I searched for the shear strain between [1-100] and [0001] at which the mean nearest-neighbour distance of NbMn (R-3m) comes to 2.5728 Å, with a tolerance of 0.0010 Å, running PBE in GPAW. For this I'm restricted to runs at 0, +1.5, +3 and +4.5 %.

First I tried 0 %. That gives 2.5918 Å.

With the first run placed at one end of the range of settings and its result too high, all remaining candidates lie on a single side. Among them, +3 % comes next, and it gives 2.5726 Å. That meets the target within the tolerance, after two runs.